The aim was to find which of 9 crystals of space group I4_1/amd that contain oxygen had a longitudinal speed of sound of 7.668 km/s, within 0.090 km/s. The longitudinal speed of sound was calculated with SevenNet-0 in SevenNet, one candidate at a time.

The known values of mean atomic mass for the candidates were:

```
candidate  mean atomic mass (u)
SnSiO4                       35
SnO2                         50
CaZnO2                       34
HfO2                         70
HfSiO4                       45
HfNbO4                       56
ZrSiO4                       31
BSbO4                        33
TiO2                         27
```

Since earlier results for crystals of space group I4_1/amd that contain oxygen had mostly paired a higher mean atomic mass with a lower longitudinal speed of sound, this relation was used to pick the next candidate.

The first candidate, HfSiO4, gave a longitudinal speed of sound of 7.099 km/s.

Since the value was below the target, the search moved to a lower mean atomic mass with SnSiO4, at 35 u, which gave 7.702 km/s.

With this result, the crystal that had been sought was found after two runs.